Task: among 10 single layers that contain tellurium, find one with a maximum atomic spin moment of 4.173 μB, within 0.100 μB. I compute one candidate at a time, using PBE in FLEUR. Each candidate's density of states near the Fermi level, taken from earlier calculations, is shown below.

```
candidate	DOS within 0.2 eV of the Fermi level (states/eV per atom)
ZrMoTe2Se2	0.66
MnInBiTe4	0.24
HfMnPTe2	0.42
FeBiSbTe4	0.60
NiBiSbTe4	0.61
CrTe2	0.60
VWTeSe3	0.49
CoSb2Te4	0.43
VPt2Te6	0.46
CoBiSbTe4	0.45
```

Previous results for single layers that contain tellurium link density of states near the Fermi level and maximum atomic spin moment. Those with a higher density of states near the Fermi level mostly have a smaller maximum atomic spin moment, and I choose on that basis. I begin with CoSb2Te4 and get a maximum atomic spin moment of 0.919 μB. Too low a result was obtained, and the next candidate, MnInBiTe4, was picked for its lower density of states near the Fermi level of 0.24 states/eV per atom. Its result is 4.296 μB. Too high. Moving to a higher density of states near the Fermi level, the next choice is HfMnPTe2 (0.42 states/eV per atom), which yields 3.370 μB. I made three runs in total and found nothing. Judging by those results and the search rule, the wanted density of states near the Fermi level lies between 0.24 states/eV per atom and 0.42 states/eV per atom. I have no untried candidate there. The closest I got was 4.296 μB, for MnInBiTe4.